# On the share of Se replaced by Te at which MgSe (rock salt) attains a set lattice parameter a

The share of Se replaced by Te is to be found at which MgSe (rock salt) has a lattice parameter a of 5.887 Å, within 0.020 Å. Calculations are done with r2SCAN in the unnamed plane-wave code. Runs can be performed at the following settings only: 0, 16.7, 66.7, 83.3 and 100 %.

At 16.7 %, the first result is 5.558 Å.

The value is too low, and the direction to go is not yet clear. A second run at 0 % gives 5.472 Å.

The last two runs, joined by a straight line, point to about 81 %. At 83.3 %, the nearest available, 5.875 Å is obtained.

With this, the target of 5.887 Å is matched within the tolerance. The search ends here.